Finding the biaxial strain in the (001) plane that gives MnAlRu2 (Heusler) the wanted density

I want to know at which biaxial strain in the (001) plane the density of MnAlRu2 (Heusler) comes to 9.418 g/cm³, within 0.010 g/cm³. To find out, I run PBEsol calculations in SIESTA 5.4.2. The settings at which I am able to carry out runs are -3, -2, -1 and 0 %.

A run at -2 % comes first, and it yields 9.325 g/cm³. My result is too low at this point. Since stretching a crystal usually lowers its density, the next setting should be -3 %. It gives 9.416 g/cm³. With this I have reached 9.418 g/cm³ within the tolerance, after two runs in all.